## A wanted minimum optical phonon frequency sought among crystals that contain silicon

Among 9 crystals that contain silicon, one with a minimum optical phonon frequency of 96.5 cm⁻¹, within 4.0 cm⁻¹, is sought. The minimum optical phonon frequency is calculated for one candidate after another with PBE in VASP. The candidates are listed below together with their bulk modulus, taken from earlier calculations.

```
candidate     structure  bulk modulus (GPa)
SiGeSn2O8          Immm              203.26
Ni3Si        Cu3Au type              213.18
WMoSi4             Cmmm              209.94
Cd4SiSnO8         F-43m              131.42
Si2PbN4           I-42d              169.58
ZnCo3Si5           P3m1              153.61
Si5PbC6            P31m              187.87
NiPdSiGe         Pmn2_1              139.34
TiNiSi     half-Heusler              155.51
```

For crystals that contain silicon, a higher bulk modulus has mostly been found together with a higher minimum optical phonon frequency. The next candidate is chosen on this basis.

A minimum optical phonon frequency of 106.5 cm⁻¹ is obtained for the first candidate, Si2PbN4. Since the target has been exceeded, TiNiSi is chosen for its lower bulk modulus of 155.51 GPa, and it gives 293.5 cm⁻¹. For TiNiSi, the value departs from the target against expectation. Evidently more than the bulk modulus matters, and further candidates are calculated. Since the target has been exceeded, Cd4SiSnO8 is chosen for its lower bulk modulus of 131.42 GPa, and it gives 46.3 cm⁻¹. A bulk modulus of about 136.31 GPa is estimated for the target by a straight line through the last two points. NiPdSiGe, with 139.34 GPa, comes nearest and yields 94.0 cm⁻¹. With this result, the search is concluded. This crystal meets the target.